Using the unnamed code with r2SCAN, we calculate the Young's modulus of 12 crystals of space group Imma one at a time, until one reaches 191.0 GPa within 8.0 GPa. The following table gives the mean nearest-neighbour distance for each candidate, as obtained in earlier calculations.

| candidate | mean nearest-neighbour distance (Å) |
|---|---|
| ZnAlInO4 | 1.970 |
| Ca3GeS | 2.774 |
| Ca3SiSe | 2.849 |
| ScZnAlO4 | 1.956 |
| YAlO3 | 1.956 |
| GaInCdO4 | 2.055 |
| Ca3SiS | 2.773 |
| ZnAlGaO4 | 1.932 |
| MgGa2O4 | 1.907 |
| Mg2SnO4 | 2.019 |
| La2ZrHfO7 | 2.160 |
| SnSeS | 2.630 |

Among crystals of space group Imma, a larger mean nearest-neighbour distance has mostly gone together with a lower Young's modulus in earlier results. This helps us decide which candidate to try next.

1. The first candidate is GaInCdO4, and its Young's modulus comes out as 145.4 GPa.
2. The result is below the target. We therefore choose a candidate with a smaller mean nearest-neighbour distance, namely MgGa2O4 at 1.907 Å, and obtain 259.4 GPa.
3. A linear estimate gives a mean nearest-neighbour distance of about 1.996 Å. Among the remaining candidates, Mg2SnO4 comes closest at 2.019 Å. It gives 192.0 GPa.

Since this falls within the tolerance, this crystal is the answer, found after three runs.